**Finding the strain along [001] under uniaxial stress that gives SnPbTe2 (P4/mmm) the wanted volume per atom**

Problem: at which strain along [001] under uniaxial stress does the volume per atom of SnPbTe2 (P4/mmm) reach 33.70 Å³, to within 0.04 Å³? We answer this with r2SCAN calculations in VASP. Keep in mind that calculations are available only at 0, +0.8, +1.6 and +2.4 %, so the answer has to be one of these settings.

The calculation at +1.6 % comes out at 34.16 Å³. So far the result is too high. Recall that stretching a crystal usually gives it more volume. Following that, we try 0 % next and obtain 33.68 Å³.

That is close enough to the target of 33.70 Å³, and the search ends after two runs. Interpolated between the runs we made, the setting for exactly 33.70 Å³ is about +0.067 %.